To find the biaxial strain in the (001) plane that gives PtIrSi2 (P2_1/m) a density of 12.81 g/cm³ (within 0.02 g/cm³), we ran a series of PET-OMAD-S calculations in UPET 0.3.1. Keep in mind that the calculations are available at -1.5, -0.75, 0, +0.75 and +1.5 % and at no other settings.

We start at 0 %. This gives 12.70 g/cm³. At this point the result is too low. It is known that stretching a crystal usually lowers its density. Following that, the next run uses -1.5 %, and the value there is 12.91 g/cm³.

The last two runs suggest, by a straight line, a setting of about -0.79 %. At -0.75 %, the closest available, the result is 12.80 g/cm³. That meets the target within the tolerance, which ends the search after three runs.